Among 11 point defects in crystals that contain aluminium, one is sought whose maximum gap near the Fermi level is 0.81 eV, within 0.10 eV. Each candidate is calculated in turn, using PBE in VASP.

The following table collects known values. It lists the distance to the site's neighbours of each candidate, as found in earlier calculations.

```
candidate   crystal structure                      defect  mean distance to neighbours (Å)
GaAlN2                     Cm   C-doped, cell of 36 atoms                           1.9695
Mg2NbAlO6                  R3                    12.5% Au                           2.3062
Al5GaN6                    R3  Ge-doped, cell of 48 atoms                           2.0387
Al3Ga2InN6               P3m1  Sn-doped, cell of 36 atoms                           2.1103
AlIn2As2P                P3m1  Cd-doped, cell of 24 atoms                           2.5971
AlGaCu2S4                 I-4  Hg-doped, cell of 32 atoms                           2.5287
Al7As6P                  Imm2  Ge-doped, cell of 28 atoms                           2.5281
ScAlSb2                   R3m  Ca-doped, cell of 28 atoms                           3.0989
Al2GaN3                    Cm   S-doped, cell of 36 atoms                           2.2777
ScAlO3                     Cm                    16.7% Ti                           1.8893
Al3Ga4P7                  R3m                      25% Si                           2.3075
```

Earlier work on point defects in crystals that contain aluminium gives a rule. A larger distance to the site's neighbours mostly means a smaller maximum gap near the Fermi level. The search follows this rule.

The first calculation is for Cd-doped AlIn2As2P. Its maximum gap near the Fermi level is 0.40 eV. Since this is too low, Ge-doped Al7As6P is chosen next. Its distance to the site's neighbours, 2.5281 Å, is smaller. It gives 0.84 eV. This crystal fits. Two runs were made in all.